Among 10 films with (001) faces that contain oxygen, a crystal is sought whose ionisation energy equals 7.7 eV to within 0.1 eV. Candidates are calculated one after the other with PBEsol in VASP.

The table below gives, for each candidate, the band gap from earlier calculations.

```json
[
  {"candidate": "SnO2(001)", "crystal structure": "rutile", "film": "6.4 Å", "band gap (eV)": 0.826},
  {"candidate": "Ta2O5(001)", "crystal structure": "C2/c", "film": "8.1 Å", "band gap (eV)": 2.929},
  {"candidate": "Ta3In3Te4O8(001)", "crystal structure": "–", "film": "8 Å, Te at the surface", "band gap (eV)": 0.146},
  {"candidate": "Sb2O3(001)", "crystal structure": "Pccn", "film": "10.8 Å", "band gap (eV)": 1.875},
  {"candidate": "Hf3SnO8(001)", "crystal structure": "Immm", "film": "6.8 Å", "band gap (eV)": 3.186},
  {"candidate": "TiO2(001)", "crystal structure": "P2_1/c", "film": "12.3 Å", "band gap (eV)": 2.616},
  {"candidate": "Zr2N2O(001)", "crystal structure": "Pnma", "film": "4.2 Å", "band gap (eV)": 0.988},
  {"candidate": "AlGaCu2O4(001)", "crystal structure": "Pnnm", "film": "4.4 Å", "band gap (eV)": 0.924},
  {"candidate": "TaFeO4(001)", "crystal structure": "P2_1/c", "film": "5.1 Å", "band gap (eV)": 0.208},
  {"candidate": "SiGeO4(001)", "crystal structure": "P-42_1m", "film": "11.2 Å", "band gap (eV)": 1.021}
]
```

In earlier results for films with (001) faces that contain oxygen, the band gap and the ionisation energy mostly rise together: a larger band gap goes with a higher ionisation energy. This is used to select candidates. The search begins with AlGaCu2O4(001), which gives 4.7 eV. This is too low, so a crystal with a larger band gap is taken next: Hf3SnO8(001), whose band gap is 3.186 eV. It gives 7.6 eV. This identifies the crystal sought, after two runs.